Finding the share of As replaced by Sb that gives Al2AsP (R3m) a chosen density

We want to know at which share of As replaced by Sb the density of Al2AsP (R3m) reaches 3.111 g/cm³, within 0.020 g/cm³. We answer this with SevenNet-l3i5 calculations in SevenNet 0.13.0. Runs are available at 0, 25, 50, 75 and 100 % and at no other settings.

The search opens with a run at 0 %, which gives 3.015 g/cm³. With the starting setting at the edge of what is available and its result below the target, the search can only proceed in one direction. It moves to 50 %, where the calculation returns 3.213 g/cm³. At 25 %, the available setting closest to the linear estimate of 24 % from the last two runs, the result is 3.121 g/cm³. The result is close enough to the target of 3.111 g/cm³, and no further runs are needed.